### A target minimum direct gap among crystals that contain zirconium

The question is which of 8 crystals that contain zirconium reaches a minimum direct gap of 3.341 eV, to within 0.060 eV. Each candidate is calculated separately with WC, using ABINIT 10.8.3. Before these calculations, the structures had been relaxed with PBE, which is a different method. The following table shows each candidate with its known mean atomic mass.

\begin{tabular}{lrr}
\hline
candidate & structure & mean atomic mass (u) \\
\hline
ZrAl2PbO6 & R32 & 44.8 \\
ZrHfGe2O8 & C222 & 45.2 \\
SrZrAl2O6 & R32 & 32.9 \\
Ba3ZrTi2O9 & Amm2 & 49.5 \\
SrZrHfSnO6 & R3m & 57.2 \\
ZrHfTi2O8 & C222 & 41.1 \\
ZrHf3O8 & Amm2 & 62.9 \\
ZrHfO4 & Pc & 55.6 \\
\hline
\end{tabular}

The choice is guided by earlier results for crystals that contain zirconium. In these, the crystals with a higher mean atomic mass mostly also have a larger minimum direct gap. Candidate 1 is ZrAl2PbO6, with a calculated minimum direct gap of 2.870 eV. To raise the result, we choose a higher mean atomic mass. The candidate Ba3ZrTi2O9 (49.5 u) gives 2.563 eV. Against the expected tendency, Ba3ZrTi2O9 moved the result away from the target. The mean atomic mass alone does not determine the outcome. The search goes on. To raise the result, we choose a higher mean atomic mass. The candidate SrZrHfSnO6 (57.2 u) gives 3.372 eV. The value is within the tolerance. This crystal is therefore the one sought, and the search ends after three runs.